# Strain along [001] under uniaxial stress and the density of WMoO6 (P2_1/m)

The task is to find the strain along [001] under uniaxial stress at which the density of WMoO6 (P2_1/m) reaches 5.322 g/cm³, within 0.007 g/cm³. MACE-MPA-0 calculations in MACE provide the answer. We can run calculations only at -3, -1.5, 0, +1.5 and +3 %.

Starting at 0 %, the result is 5.353 g/cm³. The current result is too high, and stretching a crystal usually lowers its density. The search therefore tries +3 % next and obtains 5.283 g/cm³. The linear estimate from the last two runs puts the target near +1.3 %. We run the closest setting, +1.5 %, and get 5.321 g/cm³. This lies within the tolerance around the target of 5.322 g/cm³, so the search stops after three runs.